## Matching a target mean nearest-neighbour distance among crystals of space group Imm2

Using PBEsol in VASP 6.6.1, we calculate the mean nearest-neighbour distance of 12 crystals of space group Imm2 one after another until one reaches 1.882 Å within 0.030 Å. Each candidate's mean atomic mass, known in advance, appears in the table below.

| candidate | mean atomic mass (u) |
|---|---|
| MgZnHgTe3 | 112.18 |
| Ge4Sn2Pb3C | 116.16 |
| LaYRh2As2 | 97.25 |
| MgPb2SeS2 | 96.97 |
| Ga2MoB2 | 51.40 |
| TiTa2Al8W | 67.46 |
| AlB2P2N | 20.76 |
| SrAl2Ga2 | 56.21 |
| NiPdRuSi6 | 48.30 |
| TaNbCrC3 | 60.31 |
| K2OsBr2Cl4 | 63.34 |
| MgAl2Ga2CdO8 | 32.72 |

In earlier results for crystals of space group Imm2, the mean nearest-neighbour distance is mostly larger where the mean atomic mass is higher. This guides which candidate we examine next.

A first calculation for NiPdRuSi6 gives 2.363 Å. This is too high, so we turn to a crystal with a lower mean atomic mass: AlB2P2N, with 20.76 u, gives 1.870 Å. The result identifies this crystal as the one sought.